## Setting the biaxial strain in its plane so that Hf2Pt2Se3S5 (single layer) has the required band gap

Task: determine the biaxial strain in its plane for which the band gap of Hf2Pt2Se3S5 (single layer) equals 1.376 eV to within 0.030 eV, using r2SCAN+rVV10 calculations in VASP 6.6.1. The crystal structures had previously been relaxed with PBEsol. Calculations can only be run at the following settings: 0, +0.75, +1.5 and +3 %.

Run 1 at 0 %: 1.136 eV.

Since the first run was already at an end of the range and came out too low, all remaining settings lie on one side. +0.75 % is next and gives 1.221 eV.

Linearly, the target would lie at about +2.12 %. The closest setting available is +1.5 %. It gives 1.299 eV.

Since the last step did not go far enough, +3 % is tried next, giving 1.462 eV.

The search ends without a match. Settings +1.5 % and +3 % sit next to each other and bracket 1.376 eV, but both miss the tolerance. Of the two, +1.5 % comes closest with 1.299 eV. Interpolating linearly gives an estimate of about +2.21 % for the target.